### Mean nearest-neighbour distance among crystals of space group P6_3mc

Out of 12 crystals of space group P6_3mc, which one has a mean nearest-neighbour distance of 2.04 Å (within 0.05 Å)? To find out, we calculated the mean nearest-neighbour distance for the candidates one after the other, using MACE-MPA-0+D3(BJ) in MACE. We already have the mean atomic mass for all candidates. It is given in the following table.

```
candidate  mean atomic mass (u)
MgZn2O3                      34
YGaCO                        47
SnSiO4                       35
TiSiC2                       25
YInCO                        58
MgZnSe2                      62
BiTeCl                      124
SnC                          65
CdI2                        122
MoTeSe                      101
ZnCdTe2                     108
TiSnO4                       38
```

To pick candidates, we used a trend from earlier results for crystals of space group P6_3mc. There, a higher mean atomic mass mostly comes with a larger mean nearest-neighbour distance. We started with MgZn2O3, which gives 1.98 Å. This is too low, so next we tried a crystal with a higher mean atomic mass: TiSnO4, whose mean atomic mass is 38 u. It gives 1.83 Å. Against our rule of thumb, TiSnO4 ends up further from the target. This shows that the mean atomic mass is not the only thing that counts, so we continued the search. As the last result was too low, the search moved to a higher mean atomic mass and took YInCO (58 u), giving 2.24 Å. A linear estimate based on the last two results gives a mean atomic mass of about 48 u. Of the remaining crystals, YGaCO is closest at 47 u, and its result is 2.05 Å. That is close enough, so this is the one.